Among 9 crystals of space group C2/m that contain hydrogen, which one comes to a density of 4.7 g/cm³, within 0.2 g/cm³? To find out, PBE calculations are run in VASP 6.6.1, one crystal at a time.

The table below gives the known mean atomic mass of each candidate.

```json
[
  {"candidate": "LiHF2", "mean atomic mass (u)": 11.5},
  {"candidate": "NaH3", "mean atomic mass (u)": 6.5},
  {"candidate": "CuH8", "mean atomic mass (u)": 8.0},
  {"candidate": "Sn2H3Br", "mean atomic mass (u)": 53.4},
  {"candidate": "SnAs2H4N2", "mean atomic mass (u)": 33.4},
  {"candidate": "AlH", "mean atomic mass (u)": 14.0},
  {"candidate": "Ta2H3", "mean atomic mass (u)": 73.0},
  {"candidate": "NaH", "mean atomic mass (u)": 12.0},
  {"candidate": "SnH2", "mean atomic mass (u)": 40.2}
]
```

For crystals of space group C2/m that contain hydrogen, earlier results suggest that mean atomic mass and density rise together: a higher mean atomic mass usually means a higher density. This is how the candidates are chosen. The search begins with Ta2H3, whose density is 13.9 g/cm³. The result is too high. We move to a crystal with a lower mean atomic mass, AlH (14.0 u), which gives 2.1 g/cm³. Through the last two results a straight line suggests a mean atomic mass near 27.0 u. SnAs2H4N2, at 33.4 u, is the nearest of the remaining candidates and gives 4.2 g/cm³. A linear estimate through the last two points gives a mean atomic mass of about 38.0 u. The remaining crystal closest to that is SnH2, at 40.2 u. It comes out at 5.4 g/cm³. No crystal was found. Over four runs, the results narrowed the expected mean atomic mass to the range from 33.4 u to 40.2 u, and the rule used for the search points to the same range. None of the remaining candidates has a mean atomic mass there. SnAs2H4N2 came closest, with 4.2 g/cm³.